Which of 11 crystals that contain rhodium has a density of 13.9 g/cm³, within 0.5 g/cm³? The density is calculated for one candidate at a time with PBE in the unnamed plane-wave code.

For all candidates, the mean atomic mass is known beforehand:

| candidate | structure | mean atomic mass (u) |
|---|---|---|
| CaBeRh | P4/nmm | 50.67 |
| Rh2Ir | P6_3/mmc | 132.68 |
| Rh5Ir | P-6m2 | 117.80 |
| Ta3RhN4 | P4/mmm | 87.72 |
| RhIr2 | P6_3/mmc | 162.45 |
| Co8CuPd3Rh3Ru | P1 | 79.00 |
| RhIr2 | CdI2 type | 162.45 |
| Cu3Ag2RhIr6 | P1 | 138.55 |
| Cs2RhC | P6/mmm | 95.19 |
| Rh4Ir | P6_3/mmc | 120.77 |
| NaRh2 | P6/mmm | 76.27 |

Earlier results for crystals that contain rhodium show that those with a higher mean atomic mass mostly have a higher density. This guides the choice.

First calculated: Cu3Ag2RhIr6, at 15.9 g/cm³. To bring the value down, Rh4Ir is taken next, with a lower mean atomic mass of 120.77 u. It gives 14.1 g/cm³. This is the crystal sought, and the search ends.